Hf2TiSe3S3 (single layer): biaxial strain in its plane required for a given mean nearest-neighbour distance

This search determined the biaxial strain in its plane at which the mean nearest-neighbour distance of Hf2TiSe3S3 (single layer) equalled 2.5485 Å within 0.0010 Å, using PBE in GPAW. The available settings were limited to 0, +1, +2 and +3 %, and no runs were made at other values.

The first run, at 0 %, gave 2.5246 Å. The value so far was too low. Since stretching a crystal usually moves its atoms apart, the next run used +2 %, which gave 2.5404 Å. A straight line through the last two runs reached the target at about +3.0 %. The nearest available setting, +3 %, gave 2.5486 Å. The target of 2.5485 Å was thereby met within the tolerance, and the search ended after three runs.